# Which of the films that contain magnesium has the wanted ionisation energy?

We want to find, among 11 films that contain magnesium, a crystal with an ionisation energy of 5.54 eV, allowing 0.10 eV either way. The ionisation energy is calculated one candidate after another with HSE06@PBE in GPAW. We start from structures that had already been relaxed with PBEsol. Earlier calculations give the band gap of each candidate, as listed in the table below.

| candidate | crystal structure | film | band gap (eV) |
|---|---|---|---|
| Mg2Cd3O5(110) | – | 9 Å, Mg at the surface | 2.14 |
| MgSiO3(100) | C2/m | 12.3 Å | 6.48 |
| Mg3H2Cl2F2(100) | – | 7 Å, F at the surface | 5.95 |
| MgZnSe2(11-20) | P3m1 | 4.1 Å | 3.87 |
| MgGeAs2(010) | Pna2_1 | 8.4 Å | 1.67 |
| Mg2Si(111) | antifluorite | 11.0 Å | 1.00 |
| MgZnO2(010) | Pmmn | 8.5 Å | 3.99 |
| MgWO4(001) | P2/c | 9.9 Å | 5.04 |
| MgCd2S3(11-20) | P3m1 | 6.1 Å | 3.15 |
| MgZnCdO3(010) | Cm | 10.0 Å | 2.85 |
| MgSiAs2(110) | I-42d | 10.5 Å | 1.57 |

Earlier results give a useful hint here. For films that contain magnesium, a larger band gap mostly goes together with a higher ionisation energy, so we can use the band gap of each candidate to guide the choice.

Beginning with MgCd2S3(11-20), we find 6.67 eV.

We are above the target and therefore move to a smaller band gap. For MgGeAs2(010), at 1.67 eV, we find 5.61 eV.

With this result the search ends, since the crystal matches the target of 5.54 eV.